**Finding a target longitudinal speed of sound among crystals that contain yttrium**

This section records a search among 11 crystals that contain yttrium for one with a longitudinal speed of sound of 2.5 km/s, within 0.1 km/s. Each candidate was calculated in turn with PET-OMat-S in UPET.

Below, each candidate is listed with its known mean atomic mass.

| candidate | structure | mean atomic mass (u) |
|---|---|---|
| YGaIn3N5 | R3m | 57.3 |
| YPt4B | P6/mmm | 146.7 |
| Y2ScGaN4 | P-42m | 43.6 |
| LuYZn17 | R3m | 72.4 |
| YAl2SiGe | P3m1 | 48.7 |
| Y3Sc3FeSbP | Pm | 67.8 |
| YSc3GaN5 | Cm | 36.4 |
| Y2Ga9InN12 | P1 | 45.3 |
| YTl3 | Cu3Au type | 175.5 |
| Y4AlInN6 | P3m1 | 48.5 |
| YScAlN3 | P3m1 | 33.8 |

For crystals that contain yttrium, earlier results indicate that a higher mean atomic mass mostly goes with a smaller value of longitudinal speed of sound, and I chose the candidates with this in mind.

I started with Y2Ga9InN12, which gives 6.4 km/s. That is too high, so I turned next to a crystal with a higher mean atomic mass: YPt4B, whose mean atomic mass is 146.7 u. It gives 4.2 km/s. The result lies above the target, so the next candidate was YTl3, with a higher mean atomic mass of 175.5 u. Its result is 2.5 km/s. So this is the crystal that the search was meant to find, reached after three runs.